Calculations with PET-MAD-S 1.6 in UPET are used to find the share of P replaced by N at which the volume per atom of TaNbP2 (Imm2) equals 10.8 Å³ within 0.2 Å³. The choice is limited to 0, 25, 50, 75 and 100 %, since calculations are possible at these settings and at no others.

The first run, at 25 %, gives 14.7 Å³. That lies above the target. To find the direction, a second run is made at 75 %, and it gives 12.2 Å³.

The last step went the right way but not far enough, so 100 % comes next. It gives 10.8 Å³. Since the result is within the tolerance, the search ends.